Here we search 8 crystals of space group Pmn2_1 for one with a volume per atom of 11.47 Å³, accepting a deviation of 0.10 Å³. The calculations, made one candidate at a time, use CHGNet 0.3.0 in the chgnet package.

The following table lists the known mean atomic mass of each crystal.

```
candidate,mean atomic mass (u)
ZrGeO4,38.0
HfSnO4,60.2
ZrSnO4,45.7
Ti2NiIrSi2,67.1
GaInN2,53.1
CoNiGe2,65.7
PtIrSiGe,122.0
TiSnO4,38.4
```

To choose among the candidates, we can draw on earlier results for crystals of space group Pmn2_1. In these, crystals with a higher mean atomic mass mostly have a larger volume per atom. We begin with GaInN2. Its volume per atom comes out as 13.68 Å³. This is too high, so we next choose a crystal with a lower mean atomic mass: ZrGeO4, whose mean atomic mass is 38.0 u. It gives 11.50 Å³. The value of 11.50 Å³ for ZrGeO4 lies within the tolerance, so no further candidates need to be calculated. The search took two runs.